**Working out the biaxial strain in the (001) plane needed for a given in-plane stress in ScRu (CsCl type)**

What we set out to find was the biaxial strain in the (001) plane that brought the in-plane stress of ScRu (CsCl type) to 1.358 GPa within 0.300 GPa, using PBE calculations in CP2K. Only the settings -1, -0.5, +0.5 and +1 % are admissible for the calculations.

To begin with we ran at -0.5 %, and the result was -1.289 GPa. At this point the value was too low. We knew that more stretching needs more tensile stress, so we moved to +1 %, which gave 2.485 GPa. The linear estimate from the last two runs put the target at about +0.55 %, so we went to +0.5 %, the nearest available setting. That gave 1.258 GPa. That fell inside the tolerance, and we were done after three runs.